**Screening crystals of space group Cmmm by formation energy**

Calculations with PBE in VASP 6.6.1 search 11 crystals of space group Cmmm for a formation energy of -2.361 eV/atom, within 0.090 eV/atom, one candidate at a time. Earlier calculations give the mean nearest-neighbour distance of each candidate, as the table below lists.

| candidate | mean nearest-neighbour distance (Å) |
|---|---|
| Ba2SrHf3O9 | 2.25 |
| VNi3Si8 | 2.36 |
| AlCu2Ag | 2.65 |
| VIr3O8 | 1.95 |
| HfTiGe2O8 | 1.95 |
| Ga3Ni5 | 2.47 |
| MgZnTe2 | 2.71 |
| NbV3C4 | 2.10 |
| Zr3HfS4O4 | 2.26 |
| BaNaAl8 | 2.82 |
| HfVCo4Si4 | 2.34 |

The search draws on a trend among crystals of space group Cmmm: in earlier results, those with a larger mean nearest-neighbour distance mostly show a higher formation energy.

A calculation for BaNaAl8, the first candidate, yields -0.088 eV/atom. Too high, so we pick a crystal with a smaller mean nearest-neighbour distance. The choice is Ba2SrHf3O9, at 2.25 Å, which gives -3.397 eV/atom. The linear estimate from the two latest results points to a mean nearest-neighbour distance near 2.43 Å. The closest remaining candidate is Ga3Ni5, at 2.47 Å, which yields -0.374 eV/atom. From the last two results, a linear estimate places the target at a mean nearest-neighbour distance of about 2.33 Å. We choose HfVCo4Si4, whose mean nearest-neighbour distance of 2.34 Å is nearest, and obtain -0.545 eV/atom. To bring the result down, the next candidate is Zr3HfS4O4, whose mean nearest-neighbour distance of 2.26 Å is smaller. It gives -2.350 eV/atom. This crystal fits the target of -2.361 eV/atom, and the search concludes after five runs in total.